Which of 11 films with (001) faces that contain oxygen has an electron affinity of 3.29 eV, within 0.10 eV? We calculate the electron affinity candidate by candidate with PBEsol in Quantum ESPRESSO 7.5.

We take the band gap of each candidate from earlier calculations and collect it in the table below.

| candidate | crystal structure | film | band gap (eV) |
|---|---|---|---|
| CdSe2O5(001) | C2/c | 13.1 Å | 3.13 |
| ZrSiO4(001) | – | 8 Å, O at the surface | 4.13 |
| CaO(001) | rock salt | 14.3 Å | 3.08 |
| TiO2(001) | Pnma | 13.5 Å | 2.68 |
| Sc2TaNbO8(001) | Immm | 10.3 Å | 2.05 |
| CdSnO3(001) | C2/m | 14.1 Å | 0.89 |
| CsReO4(001) | I4_1/amd | 14.7 Å | 4.22 |
| TaNO(001) | P2_1/c | 7.7 Å | 1.87 |
| HfTiO4(001) | P2_1 | 10.1 Å | 2.67 |
| MgNb2O5(001) | Cmcm | 9.8 Å | 0.48 |
| CaTiO3(001) | Pnma | 10.7 Å | 2.76 |

Among films with (001) faces that contain oxygen, a larger band gap has mostly gone together with a smaller electron affinity in earlier results, and the search makes use of this. We start with Sc2TaNbO8(001). The calculation gives 5.02 eV. Too high. Next comes CdSe2O5(001), with a larger band gap of 3.13 eV. We obtain 3.51 eV. Since the result is too high, we go to a larger band gap: ZrSiO4(001), at 4.13 eV, gives 3.30 eV. With 3.30 eV, ZrSiO4(001) reaches the target of 3.29 eV. We stop after three runs.